# Reaching a set electron affinity in In2AsP (I-42d) by varying the thickness of a film with (110) faces

The question is which thickness of a film with (110) faces gives In2AsP (I-42d) an electron affinity of 4.272 eV, to within 0.040 eV. I answered it with PBE calculations in the unnamed code. Runs are only available at 4.3, 8.6, 12.9 and 17.2 Å.

I started at 4.3 Å and got 3.570 eV. 12.9 Å comes next, because the first run sat at the limit of the settings and fell short, leaving only one side. It gives 4.282 eV. Close enough to 4.272 eV, so that ends the search after two runs.